Step by step: reaching a chosen in-plane stress in GeSnTeSe (Pm) by changing the biaxial strain in the (001) plane

Our question is simple to state: what biaxial strain in the (001) plane brings the in-plane stress of GeSnTeSe (Pm) to 1.30 GPa, to within 0.20 GPa? Calculations with rev-vdW-DF2 in VASP 6.6.1 will tell us. Runs are available at -3, -1.5, +1.5 and +3 % and at no other settings.

To begin, we try -1.5 %. The result is -1.00 GPa. The result is too low, and more stretching needs more tensile stress. Following that, we choose +1.5 % for the next run and obtain 1.00 GPa. We moved in the right direction, just not far enough. At +3 % we get 1.83 GPa. None of the available settings gives a result within the tolerance. The target of 1.30 GPa falls between the results for +1.5 % and +3 %, which are neighbours. The closest is +1.5 %, with 1.00 GPa. Linear interpolation between the two results suggests the target would be met at about +2.0 %.